**Thickness of a film with (110) faces as a handle on the surface energy of ZrN (rock salt)**

What we want is the thickness of a film with (110) faces at which ZrN (rock salt) has a surface energy of 2.979 J/m², give or take 0.003 J/m². To find it, we run PBEsol calculations in GPAW. The runs available to us cover 4.8, 6.4, 8.1 and 9.7 Å, and nothing in between.

At 9.7 Å, the first calculation comes out at 2.864 J/m².

Look at where we started: an end of the range, and the value was already too low. Only one direction is left, so we go to 6.4 Å, which gives 2.980 J/m².

Here the result is inside the tolerance, and the search is done after two runs.